### Selecting one of the crystals of space group P1 that contain arsenic by shear modulus

This section records a search among 12 crystals of space group P1 that contain arsenic for one with a shear modulus of 25.9 GPa, within 1.0 GPa. Each candidate was calculated in turn with PET-OMat-S in UPET 0.3.1. Earlier calculations give the formation energy of all candidates, as listed below.

```
candidate	formation energy (eV/atom)
AlIn4SbAs4	-0.2402
In4As2PN	-0.0634
Mg2AsP7	-0.3052
Al3Ga2In3As2P6	-0.3936
AlGa3In4As4P4	-0.3044
In12BiSb2As3P6	-0.1505
AlGa4In7As12	-0.2654
Ga4In2As3P3	-0.3089
AlGa5As4P2	-0.3836
Fe4SbAs3S4	-0.4114
AlGaIn2Sb2As2	-0.1871
Ni4BiAs3P4	-0.2155
```

I relied on a trend seen in earlier results for crystals of space group P1 that contain arsenic: where the formation energy is higher, the shear modulus mostly falls.

For the first candidate, Ga4In2As3P3, the shear modulus is 36.1 GPa.

The result lies above the target, so the next candidate was AlGa4In7As12, with a higher formation energy of -0.2654 eV/atom. Its result is 29.1 GPa.

A straight line through the last two results puts the target at a formation energy of about -0.2455 eV/atom. Of the remaining candidates, AlIn4SbAs4 comes closest (-0.2402 eV/atom), and it gives 26.2 GPa.

This crystal is the one I was looking for.